The lattice parameter a of Mg2PN3 (Cmc2_1) should come to 9.780 Å, within 0.010 Å. I search over the share of Mg replaced by Sb, with vdW-DF2 in VASP. I can only run the calculation at 0, 6.25, 12.5 and 25 %.

The first run, at 12.5 %, gives 9.930 Å.
That is above the target. I cannot yet tell the direction, so I run 6.25 % as well. Result: 9.854 Å.
A linear estimate gives about 0.2 %. I take 0 %, the nearest setting, and get 9.775 Å.
That meets the target of 9.780 Å, and I end the search.